# On the biaxial strain in the (0001) plane required for a given band gap of Ga4Se3S (P3m1)

At what biaxial strain in the (0001) plane does the band gap of Ga4Se3S (P3m1) reach 1.35 eV, to within 0.03 eV? This question is addressed here by calculations with PBE+D3(BJ) in GPAW 26.7.0. The set of settings at which calculations were possible is limited to -3.6, -2.4, -1.2 and 0 %.

The starting point is 0 %, for which the calculation returns 0.90 eV.

A value that is too low at an extreme setting leaves only one direction open. Accordingly, −2.4 % was examined next, and it gave 1.36 eV.

Since this agrees with the target of 1.35 eV to within the tolerance, the search concludes after two runs.